The density of states near the Fermi level is to be 0.54 states/eV per atom, within 0.02 states/eV per atom, for one of 12 crystals of space group P3m1. Candidates are calculated singly with PBEsol, using CP2K 2026.2. Structural relaxation had been carried out beforehand with r2SCAN. Each candidate's mean atomic mass is already available and is listed here.

```
candidate    mean atomic mass (u)
Al4Ni2Ru2Mo                    58
Re7W3                         185
NbMoN2                         54
TiTaNb2N4                      59
TaSi3C4                        39
HfW2CN2                        98
ZrNbWC3                        67
HfNbWC3                        82
InAuSb2                       139
TiNbWC3                        60
VMo2SiC4                       40
Ta2WMoP4                       96
```

Earlier results suggest that, for crystals of space group P3m1, a higher mean atomic mass usually comes with a higher density of states near the Fermi level, so we choose accordingly.

1. We begin with TiNbWC3, which gives 0.37 states/eV per atom.
2. The value is too low. Moving to a higher mean atomic mass, HfW2CN2 (98 u) gives 0.43 states/eV per atom.
3. A straight line through the last two results puts the target at a mean atomic mass of about 168 u. Of those left, Re7W3 is nearest (185 u) and gives 0.92 states/eV per atom.
4. The result is too high, so a crystal with a lower mean atomic mass comes next: InAuSb2, with a mean atomic mass of 139 u. It gives 0.54 states/eV per atom.

That matches the target within the tolerance, and the search is complete after four runs.